A search among crystals that contain zirconium for a prescribed minimum direct gap

The question addressed is which of 15 crystals that contain zirconium reaches a minimum direct gap of 1.74 eV, within 0.20 eV. The minimum direct gap is obtained candidate by candidate from HSE06 calculations in the unnamed code.

The table below lists the formation energy of the candidates, taken from earlier calculations.

\begin{tabular}{lrr}
\hline
candidate & structure & formation energy (eV/atom) \\
\hline
ScZrTaO6 & P4\_2nm & -3.402 \\
Zr2HfTiO8 & Cmm2 & -3.453 \\
ZrSnO4 & Pc & -2.595 \\
Ba3Zr2PbO9 & P-3m1 & -2.847 \\
Zr2N2O & I4/mmm & -2.265 \\
Zr2TiGeO8 & Cmm2 & -2.937 \\
Ba3Zr2HfO9 & P-3m1 & -3.433 \\
ZrMnIrGe & F-43m & -0.273 \\
ZrGe2O6 & P-31m & -2.311 \\
ZrCdN2 & P3m1 & -0.798 \\
Zr2SiGeO8 & I-4m2 & -2.964 \\
Ba2ZrHfO6 & P4/mmm & -3.439 \\
ZrCdO3 & R-3 & -2.562 \\
CaZrF6 & Fm-3m & -4.032 \\
ZrTiO4 & Pc & -3.384 \\
\hline
\end{tabular}

Earlier results for crystals that contain zirconium show that those with a higher formation energy mostly have a smaller minimum direct gap. This guides the choice of candidates.

1. Ba3Zr2PbO9 is calculated first. Its minimum direct gap is 4.83 eV.
2. The value is above the target. A higher formation energy is therefore sought, and ZrCdN2 (-0.798 eV/atom) is calculated next, giving 2.41 eV.
3. As the result exceeds the target, the next candidate should have a higher formation energy. ZrMnIrGe, at -0.273 eV/atom, is chosen and yields 1.80 eV.

Accordingly, this is the crystal sought, and the search is concluded.